**Finding the strain along [1-100] under uniaxial stress at which Ge2Bi2Te5 (R3m) reaches the wanted mean nearest-neighbour distance**

The task is to find the strain along [1-100] under uniaxial stress giving Ge2Bi2Te5 (R3m) a mean nearest-neighbour distance of 2.984 Å, to within 0.001 Å. Runs are done with rev-vdW-DF2 in VASP. Calculations can be run at -1.5, -1, -0.5 and 0 % and at no other settings.

The first run, at 0 %, gives 2.989 Å. The value so far is too high. Since stretching a crystal usually moves its atoms apart, the next run used -1 %, which gave 2.979 Å. A linear estimate from the last two runs puts the target near -0.50 %. We run at -0.5 %, the closest available setting, and get 2.983 Å. That lies within tolerance of the target of 2.984 Å. The search ends after three runs.

Each run from this report appears below in the sequence in which it was made.

```
strain (%)  mean nearest-neighbour distance (Å)
0                                         2.989
-1                                        2.979
-0.5                                      2.983
```